# Matching a required formation energy within crystals of space group R3m that contain carbon

For 10 crystals of space group R3m that contain carbon, the formation energy is computed one by one with rVV10 using the unnamed code, until a value of 0.7824 eV/atom within 0.0400 eV/atom is found.

In the following table, the mean nearest-neighbour distance known from earlier calculations is shown for each candidate.

```
candidate    mean nearest-neighbour distance (Å)
CSO                                        1.304
TeCO                                       1.430
Si4GeC3                                    1.970
SiPbTeC                                    2.163
GeSn5C4                                    2.271
Si4Ge4Sn3C3                                2.248
GeSn2C2                                    2.077
Si5GeC4                                    1.956
GePbTeC                                    2.250
B2TeC                                      1.804
```

Earlier results for crystals of space group R3m that contain carbon show that a larger mean nearest-neighbour distance mostly goes with a higher formation energy. This is used to guide the choice of candidates.

For GeSn2C2, the first candidate, a formation energy of 0.6786 eV/atom is calculated. The value falls short of the target. Next, SiPbTeC is chosen for its larger mean nearest-neighbour distance (2.163 Å), and 0.6063 eV/atom is obtained. The result for SiPbTeC moved away from the target, contrary to the rule of thumb, so the mean nearest-neighbour distance is evidently not the only factor. The search is continued. As the value lies below the target, GeSn5C4 is selected, having a larger mean nearest-neighbour distance of 2.271 Å. It gives 0.7558 eV/atom. This is the crystal that was sought, and the search ends after three runs.